One candidate at a time, the Debye temperature of 9 crystals of four elements is calculated with PET-OMat-S in UPET until one comes to 449 K, within 10 K. The volume per atom of each candidate is known from previous calculations:

```
candidate	volume per atom (Å³)
MnFeNi9Pt (Amm2)	11.49
NbCrW2P2 (P4mm)	14.53
Ti4CrWN6 (C2/m)	9.56
Cu2AgAuSn2 (I4mm)	18.73
InTlCu2Se4 (P222_1)	25.96
Ga3InAs2N2 (P3m1)	18.34
ZnSiSbAs (I2_12_12_1)	25.21
MgZn2Cd2S5 (R3m)	23.10
CrCoPt2O4 (P-1)	11.09
```

Among crystals of four elements, a larger volume per atom mostly goes with a lower Debye temperature, according to earlier results. The search uses this.

First calculated: Cu2AgAuSn2, at 204 K.

This is too low, so the next candidate has a smaller volume per atom: Ti4CrWN6, with 9.56 Å³. It gives 618 K.

Joining the last two results by a straight line, the target corresponds to a volume per atom near 13.30 Å³. Next is NbCrW2P2, at 14.53 Å³, giving 450 K.

NbCrW2P2 gives 450 K, which meets the target of 449 K. The search took three runs.